The search covers 15 crystals of two elements and stops at one whose linear thermal expansion coefficient at 300 K is 6.7 ×10⁻⁶/K, within 0.6 ×10⁻⁶/K. Calculations use LDA in Quantum ESPRESSO, one candidate per run. The table below collects the Debye temperature of all candidates, as obtained in earlier calculations.

```
candidate,structure,elastic Debye temperature (K)
LiI,rock salt,220.6
NbC,rock salt,780.5
BeSe,zinc blende,462.3
AlNi,CsCl type,537.1
CaSe,rock salt,347.3
ZrB2,P6/mmm,958.3
AlN,wurtzite,929.7
CoSi2,fluorite,556.4
SrTe,rock salt,217.8
CaTe,rock salt,260.8
SrCl2,fluorite,251.7
ZnO,rock salt,515.2
AlSb,zinc blende,286.3
HgF2,fluorite,197.8
SnSe,rock salt,260.4
```

Among crystals of two elements, a higher Debye temperature mostly goes with a smaller linear thermal expansion coefficient at 300 K, according to earlier results. This guides the choice of candidates.

For CaTe, the first candidate, the result is 14.5 ×10⁻⁶/K. Too high. The next candidate, BeSe, has a higher Debye temperature of 462.3 K and gives 6.5 ×10⁻⁶/K. The result is close enough to the target, and the search stops at this crystal.